We search for the biaxial strain in the (110) plane that brings the strain normal to the plane of KTaO3 (cubic perovskite) to −1.256 %. The tolerance is 0.100 %. All runs use MACE-MPA-0 in MACE. Runs are possible only at -2, -1, +1 and +2 %.

At +1 %, the first run yields −0.646 %.
The current value is too high. The next setting follows from physics, because a crystal that is stretched in a plane usually gets thinner across it. We choose +2 %. It yields −1.275 %.
This falls within the tolerance of the target value, −1.256 %. The search ends after two runs.